The target is a phonon-limited hole mobility at 300 K normal to the strained plane of 33.11 cm²/(V s) for CdS (zinc blende), within 0.60 cm²/(V s). The setting to vary is the biaxial strain in the (001) plane. Each run uses PBEsol in Quantum ESPRESSO. For the mobility, the bands were fitted to HSE06 in VASP, and the electron–phonon couplings come from a GGA in Quantum ESPRESSO. We can run the calculation at -3.6, -2.4, -1.2 and 0 % only.

Start at 0 %. The result is 29.24 cm²/(V s). The first run sat at an end of the range. Its value was too low. So only the settings on one side are left. We try -1.2 % next and get 33.30 cm²/(V s).

That is close enough. The search took two runs. By interpolation, the exact value of 33.11 cm²/(V s) lies at about -1.14 %.